# Biaxial strain in the (010) plane as a handle on the maximum zone-centre phonon frequency without LO shift of GaInSbP (Pmm2)

Using PET-MAD-S 1.6 in UPET, we vary the biaxial strain in the (010) plane for GaInSbP (Pmm2) until its maximum zone-centre phonon frequency without LO shift comes to 311.6 cm⁻¹, within 0.9 cm⁻¹. Runs are possible only at the following settings: -1.6, -0.8, 0, +0.8 and +1.6 %.

At 0 %, the first result is 303.2 cm⁻¹. We are below the target and cannot yet tell which way to move, so we run at -1.6 %. The result is 312.1 cm⁻¹.

This is within the tolerance, so the search ends here. Interpolation between the runs gives about -1.510 % for exactly 311.6 cm⁻¹.